# Target lattice parameter c of Ta2O5 (Cmmm): determination of the required pressure

For Ta2O5 (Cmmm), the pressure giving a lattice parameter c of 3.8596 Å within 0.0010 Å is located with PET-OMAD-S calculations in UPET 0.3.1. Only 0, 1.5, 3, 4.5 and 6 GPa are supported as settings for new runs.

Starting at 6 GPa, the result is 3.8328 Å. It is known that pressure usually shortens the lattice parameters. With the current value too low, 4.5 GPa was therefore chosen next, and 3.8393 Å was obtained. A straight line through the last two runs reaches the target at about -0.2 GPa. The nearest available setting is 0 GPa, which gives 3.8600 Å. Since the target is reached within the tolerance, the search is complete.